At which pressure does the linear thermal expansion coefficient at 300 K of Zr (hcp) come to 3.72 ×10⁻⁶/K, within 0.09 ×10⁻⁶/K? We answer this with PBEsol calculations in VASP. The available settings are limited to 0, 1.5, 3 and 4.5 GPa.

At 3 GPa, the first run gives 4.21 ×10⁻⁶/K.

The value is too high, but a single run cannot tell which way to move. At 4.5 GPa we get 3.66 ×10⁻⁶/K.

This is within tolerance of the target, so the search ends.

Between the runs, linear interpolation places exactly 3.72 ×10⁻⁶/K at about 4.34 GPa.